This example searches among 11 crystals of space group P6_3/mmc that contain oxygen. The goal is a minimum direct gap of 4.74 eV, within 0.03 eV. Each run calculates one candidate with HSE03 in VASP 6.6.1. The crystal structures were relaxed beforehand with PBEsol.

The mean atomic mass is known in advance for each crystal. Here are the values.

```json
[
  {"candidate": "ScInO3", "mean atomic mass (u)": 41.6},
  {"candidate": "MgO", "mean atomic mass (u)": 20.2},
  {"candidate": "ScAgO2", "mean atomic mass (u)": 46.2},
  {"candidate": "CuScO2", "mean atomic mass (u)": 35.1},
  {"candidate": "GaCuO2", "mean atomic mass (u)": 41.3},
  {"candidate": "AlAgO2", "mean atomic mass (u)": 41.7},
  {"candidate": "K3Mo2IO7", "mean atomic mass (u)": 42.2},
  {"candidate": "K3Mo2BrO7", "mean atomic mass (u)": 38.5},
  {"candidate": "InCuO2", "mean atomic mass (u)": 52.6},
  {"candidate": "AlCuO2", "mean atomic mass (u)": 30.6},
  {"candidate": "GaAgO2", "mean atomic mass (u)": 52.4}
]
```

Among crystals of space group P6_3/mmc that contain oxygen, a higher mean atomic mass mostly goes with a smaller minimum direct gap. This is known from earlier results, and it guides our choice.

1. First we calculate CuScO2. This gives 3.60 eV.
2. Too low. We move to a lower mean atomic mass and choose MgO (20.2 u). This gives 4.73 eV.

This crystal is the one we were looking for.